# Screening crystals that contain indium for a target volume per atom

The task is to find, among 14 crystals that contain indium, a crystal with a volume per atom of 11.2 Å³ to within 0.8 Å³. Each candidate is calculated in turn with PBE in Quantum ESPRESSO.

Each candidate's mean atomic mass, already known, appears in the table below.

```
candidate,mean atomic mass (u)
Ba2InBi (Amm2),150
InAg (P4mm),111
Sc3In3B2N8 (P3m1),38
Ga3InSb3As (Amm2),96
Li2InAg (F-43m),59
AlInCu2S4 (P-3m1),50
AlInN2O8 (C2),25
Hf2InAgO6 (P4/mmm),68
Al3InSb4 (P-43m),85
ZrInCuBi (P4/nmm),120
In5As2P3 (R3m),82
Sc3InN4 (P2_1/m),38
Ga3In5N8 (P-4),56
La3InC (Pm-3m),109
```

The choice of candidates was guided by earlier results for crystals that contain indium, in which a higher mean atomic mass mostly came with a larger volume per atom.

We begin with Li2InAg, which gives 17.7 Å³. To bring the result down, we choose a crystal with a lower mean atomic mass, Sc3In3B2N8 at 38 u, which gives 13.1 Å³. Following a linear estimate of about 29 u for the mean atomic mass, we choose AlInN2O8, the closest remaining candidate at 25 u, and obtain 11.7 Å³. This is the crystal that was sought, and the search ends here.